Here we search for a band gap of 1.8 eV, within 0.1 eV, among 12 crystals that contain molybdenum. Candidates are calculated one at a time with HSE06@PBE in GPAW. The structures used here come from an earlier relaxation with LDA.

For every candidate, the mean atomic mass is known in advance. Here are the values:

\begin{tabular}{lrr}
\hline
candidate & structure & mean atomic mass (u) \\
\hline
MoSn2 & P6\_222 & 111 \\
CaMoO4 & I4\_1/a & 33 \\
Sr2ZnMoO6 & Fm-3m & 43 \\
W3MoO12 & P4/mmm & 52 \\
MoO3 & Pna2\_1 & 36 \\
W3MoO12 & I4mm & 52 \\
Li2ZrMoO6 & R-3 & 30 \\
MoTeO6 & P4/mmm & 40 \\
WMoO6 & P4mm & 47 \\
BaSrZnMoO6 & F-43m & 48 \\
Sr3Mo2O9 & R-3c & 43 \\
Li2HfMoO6 & R-3 & 38 \\
\hline
\end{tabular}

Earlier results tell us something useful here: among crystals that contain molybdenum, the band gap is mostly smaller when the mean atomic mass is higher. The choice of candidates follows this trend. We start with Li2HfMoO6. Its band gap is 4.0 eV. The result is above the target. We therefore pick a crystal with a higher mean atomic mass, W3MoO12 (P4/mmm) (52 u), and get 1.8 eV. That is close enough to the target of 1.8 eV, so the search ends with this crystal after two runs.